Finding the biaxial strain in the (11-20) plane that gives GaAlP2 (R3m) a target volume per atom

This workflow looks for the biaxial strain in the (11-20) plane that brings the volume per atom of GaAlP2 (R3m) to 21.48 Å³, with a tolerance of 0.05 Å³. The calculations use PBE in VASP. The set of settings for which runs can be carried out is fixed to 0, +1, +2 and +3 %.

The first run, at +1 %, gives 21.16 Å³. The next setting follows from the fact that stretching a crystal usually gives it more volume. Since the value so far is too low, the run is made at +2 %, and the result is 21.48 Å³. With this result inside the tolerance, the workflow stops, having used two runs in total.